The question is which of 12 crystals that contain iridium has a mean nearest-neighbour distance of 2.6567 Å, within 0.0100 Å. I answer it by calculating the candidates one after another with PBEsol in VASP.

For every candidate I already have the mean atomic mass, given in this table.

| candidate | mean atomic mass (u) |
|---|---|
| PdIr (Pmmn) | 149 |
| CoIrAsP (Pmm2) | 89 |
| ZrIr2MoSi2 (Pmn2_1) | 105 |
| Ta2AlIr (Pmmm) | 145 |
| TaNbIr2 (P4/mmm) | 165 |
| MnCoNi5Ir (Pmmm) | 75 |
| PtIr2RuSi4 (Pm) | 99 |
| FeNi3PtIr3 (P-4m2) | 125 |
| NiPdIr2Si2Ge2 (Pm) | 94 |
| Co2Cu3IrWMo (Pm) | 98 |
| PdIr5 (P-3m1) | 178 |
| CuIr (P3m1) | 128 |

Earlier results for crystals that contain iridium show that those with a higher mean atomic mass mostly have a larger mean nearest-neighbour distance, and I used this to guide my choice.

1. I started with PdIr5. Its mean nearest-neighbour distance comes out as 2.6947 Å.
2. The value is above the target. I therefore chose PdIr, with its lower mean atomic mass of 149 u, and got 2.6559 Å.

With this result, I have found the crystal I was looking for, after two runs.